At which strain along [001] under uniaxial stress does the uniaxial stress of Ti3NbSi2Ge2 (Pmmm) reach -0.9 GPa, within 0.2 GPa? Calculations with PBE in CP2K answer this. Calculations can be done at -1.5, -0.75, +0.75 and +1.5 % and at no other setting.

The search begins at +0.75 %, with a result of 1.0 GPa. It is known that more stretching needs more tensile stress. With the current value too high, the search continues at -0.75 %, which yields -1.0 GPa. This is within the tolerance, and the search ends.